Problem: 11 crystals that contain tin are candidates for a minimum direct gap of 1.313 eV, within 0.100 eV. We calculate them one by one with HSE06@PBE in GPAW. Structures: relaxed with PBEsol before the calculations reported here.

Known beforehand is the mean atomic mass of every candidate:

```
candidate,structure,mean atomic mass (u)
K2SnCl6,Fm-3m,45.5
BaZrSn2O7,Imma,52.5
SnPbTeSe,R3m,133.1
HfSi2SnO8,Immm,40.1
K2SnCl6,P4/mnc,45.5
SiSn3O8,R-3,42.7
NaSnAs,P6_3mc,72.2
Mg4GeSnO8,P3m1,29.8
SrAl2SnO6,R32,35.6
GeSnO4,I-4m2,42.6
Cs2SnPbBr3Cl3,Pmmm,93.8
```

Earlier results for crystals that contain tin show that a higher mean atomic mass mostly goes with a smaller minimum direct gap. This guides the choice.

1. First, SrAl2SnO6. Its minimum direct gap comes out as 2.209 eV.
2. To bring the value down, we choose a higher mean atomic mass. BaZrSn2O7 has 52.5 u and gives 3.934 eV.
3. The result for BaZrSn2O7 moved away from the target, against the rule of thumb, so mean atomic mass is not all that counts. The search goes on. Since the value is too high, Cs2SnPbBr3Cl3 follows, its mean atomic mass being higher at 93.8 u. It yields 1.347 eV.

The search ends here: this crystal is the one sought, after three runs.